The question addressed here is which of 10 crystals of space group I4/mmm has a mean nearest-neighbour distance of 2.2196 Å, within 0.0300 Å. The mean nearest-neighbour distance is calculated with SevenNet-l3i5 in SevenNet 0.13.0, one candidate at a time.

The table below lists the candidates together with their mean atomic masses, which are already known.

```
candidate  mean atomic mass (u)
La4Ni3O10                    52
Sr3Ti2O7                     39
BaCu2As2                     83
LiTlPd2                     106
La2MgO4                      52
TaNi3                        89
YRu2P2                       71
Pt3W                        192
CaAg2Ge2                     80
La2CuO4                      58
```

Earlier results for crystals of space group I4/mmm show that those with a higher mean atomic mass mostly have a larger mean nearest-neighbour distance. This guides the choice of candidates.

The first crystal calculated is TaNi3, with the result 2.5658 Å. The result lies above the target. Moving to a lower mean atomic mass, the next candidate is Sr3Ti2O7, at 39 u, and it gives 2.1292 Å. The result lies below the target. Moving to a higher mean atomic mass, the next candidate is La4Ni3O10, at 52 u, and it gives 2.1015 Å. For La4Ni3O10, the result deviates further from the target, which the rule of thumb does not predict. Factors other than the mean atomic mass evidently contribute, and the search continues. With the value too low, YRu2P2 is chosen next for its higher mean atomic mass of 71 u. Its result is 2.5077 Å. A straight line through the last two results puts the target at a mean atomic mass of about 58 u. La2CuO4 comes nearest among those left, at 58 u. It gives 2.2194 Å. This crystal is the one looked for, and no further candidates need to be examined.